Calculations with PBEsol in GPAW were run to find the biaxial strain in the (0001) plane that brought the mean nearest-neighbour distance of LaLuRu6Si4 (P6/mmm) to 2.5269 Å within 0.0005 Å. The available runs covered -3, -2, -1 and 0 %, and nothing in between or beyond.

A first calculation at 0 % returned 2.5371 Å. The last result was too high. The next setting, −1 %, was chosen on the side indicated by the fact that stretching a crystal usually moves its atoms apart. It gave 2.5324 Å. A straight-line estimate through the last two results gave roughly −2.2 %. Rounded to the nearest available setting, −2 %, this yielded 2.5278 Å. The change was in the right direction but too small. A run further on, at −3 %, gave 2.5253 Å. The search ended without a match. −3 % and −2 % were adjacent settings whose results bracketed 2.5269 Å, yet both fell outside the tolerance. −2 % came closest at 2.5278 Å, and a straight line between the two results reached the target at roughly −2.4 %.